We want to find the strain along [0001] under uniaxial stress at which CuAuSn2 (P-3m1) has a mean nearest-neighbour distance of 2.6821 Å, give or take 0.0040 Å. To do so, we run calculations with LDA in VASP. It helps to keep in mind that the calculations cover just -3, -1.5, 0, +1.5 and +3 %, and nothing beyond these settings.

Starting at 0 %, the calculation returns 2.6454 Å. The value so far is too low. Since stretching a crystal usually moves its atoms apart, the next setting to try is +1.5 %, on the side this points to. It gives 2.6634 Å.

The last two points, joined by a straight line, suggest about +3.1 %. So the next run is at +3 %, the nearest setting, with a result of 2.6818 Å. With this, the target of 2.6821 Å is met within the tolerance, and no further runs are needed.